We want the biaxial strain in the (0001) plane at which HfS2 (CdI2 type) has an effective hole mass of 0.631 mₑ, to within 0.003 mₑ. The runs use LDA in PySCF. The geometries come from an earlier relaxation with PBE+D3(BJ), not from the method used for the values. The available settings are -3, -1.5, 0, +1.5 and +3 %. There are no runs at any other setting.

The first run is at 0 % and gives 0.599 mₑ. Too low, and one run alone gives no direction. At +1.5 % the result is 0.622 mₑ.

The last step helped but fell short, so +3 % next. It gives 0.638 mₑ. So the target of 0.631 mₑ is bracketed by the neighbours +1.5 % and +3 %, yet both fall outside the tolerance. That ends the search with no setting found. +3 % is closest, giving 0.638 mₑ. On a straight line between the two, the target would sit at about +2.3 %.

All runs so far, in the sequence in which they were made, are collected below.

```
strain (%)  hole mass (mₑ)
0                    0.599
1.5                  0.622
3                    0.638
```